Target: a mean nearest-neighbour distance of 2.467 Å for GeSeS (single layer), within 0.003 Å. Setting: biaxial strain in its plane. Method: LAK in VASP 6.6.1. Calculations are available only at -1.5, 0, +1.5 and +3 %.

We start at 0 %. This gives 2.485 Å. Because stretching a crystal usually moves its atoms apart, a result that is too high points to -1.5 %. That setting gives 2.466 Å. It matches the target of 2.467 Å within the tolerance. No further runs are needed. Interpolated, the setting for exactly 2.467 Å is about -1.42 %.